**Search for a target maximum zone-centre phonon frequency without LO shift in a set of crystals of space group P-3m1**

Which of 12 crystals of space group P-3m1 has a maximum zone-centre phonon frequency without LO shift of 683.93 cm⁻¹, within 20.00 cm⁻¹? The maximum zone-centre phonon frequency without LO shift is calculated for one candidate at a time with revPBE in SIESTA. For each candidate, the mean nearest-neighbour distance has already been calculated. These values are as follows.

```
candidate  mean nearest-neighbour distance (Å)
ScAlCu2O4                                1.926
VMoN2                                    2.111
RuMoN2                                   2.172
ScAlAg2O4                                2.074
Al2Cu                                    2.607
Al2Ru                                    2.576
Li2ScAlO4                                1.863
TiMoN2                                   2.157
Al2Ni                                    2.495
CrMoN2                                   2.083
CoCu2                                    2.541
YIn2N3                                   2.407
```

The selection is guided by a trend seen in earlier results for crystals of space group P-3m1: those with a larger mean nearest-neighbour distance tend to have a lower maximum zone-centre phonon frequency without LO shift. The first candidate is Al2Ni, with a maximum zone-centre phonon frequency without LO shift of 357.55 cm⁻¹. The value lies below the target. Moving to a smaller mean nearest-neighbour distance, the next choice is ScAlAg2O4 (mean nearest-neighbour distance: 2.074 Å), with the result 677.37 cm⁻¹. Since the value is sufficiently close to the target of 683.93 cm⁻¹, this is the crystal that was being looked for. The search required two runs.